The task is to find the share of Ge replaced by Si at which Ge (diamond) has a bulk modulus of 75 GPa, to within 1 GPa. I use Tersoff in LAMMPS for the runs. Only the following settings can be used for a run: 0, 25, 62.5, 87.5 and 100 %.

The run at 25 % comes first and gives 81 GPa. Since the result is too high and one point does not show the direction, I add a run at 62.5 %. It yields 89 GPa.

That moved away from the target. I turn around and try 0 %, which gives 76 GPa. That is within the tolerance, so the search stops here.